To identify which of 13 crystals of four elements has an effective electron mass of 0.351 mₑ within 0.040 mₑ, we calculate the candidates one at a time with PBEsol in the unnamed plane-wave code.

We collect the minimum direct gap of the candidates, taken from earlier calculations, in the following table.

```
candidate            minimum direct gap (eV)
La2ScAlO6 (P2_1/c)                      4.29
Mg7ZnTe2Se6 (Amm2)                      1.67
Al2Ga2SbAs3 (Amm2)                      0.31
GaPSe2S2 (C2)                           1.82
Ba2Sn3PbO9 (P4/mmm)                     1.66
Y3Ga2InN6 (P3m1)                        0.93
Mg2Cd4SeS5 (P3m1)                       0.94
ZnCd4Te4Se (I-4m2)                      0.59
YGa2InN4 (P3m1)                         0.78
MgSc2HfO6 (P-3m1)                       3.44
Hf2SiSnO8 (Immm)                        2.04
LiCuHBr (P3m1)                          1.53
KLiTa2O6 (R32)                          2.58
```

Among crystals of four elements, a larger minimum direct gap mostly goes with a larger effective electron mass in earlier results. We use this trend to choose the next candidate. For YGa2InN4, the first candidate, we obtain an effective electron mass of 0.129 mₑ. To bring the value up, we select Mg2Cd4SeS5, whose minimum direct gap of 0.94 eV is larger, and obtain 0.146 mₑ. Being below the target, this points to a crystal with a larger minimum direct gap, and Ba2Sn3PbO9, at 1.66 eV, yields 0.210 mₑ. A linear estimate from the last two points suggests a minimum direct gap near 3.25 eV. The closest remaining candidate is MgSc2HfO6, at 3.44 eV, giving 0.969 mₑ. The straight line through the last two results meets the target at a minimum direct gap of about 1.99 eV, so Hf2SiSnO8, with 2.04 eV, comes next. It gives 0.385 mₑ. With this result, the search finds the crystal that matches the target of 0.351 mₑ.